Si3N4 (P31c), transverse strain. Want -0.24 %, within 0.06 %. Will scan strain along [0001] under uniaxial stress. PET-OMat-S+D3(BJ) calculations in UPET. We can compute at -2.4, -1.2, +1.2 and +2.4 % and at no other settings.

First calculation at -2.4 % gives 0.56 %.

The result is too high. From physics, a crystal that is stretched in one direction usually shrinks across it. So the search goes to +1.2 %. It gives -0.28 %.

The result is within the tolerance. The search is finished after two runs.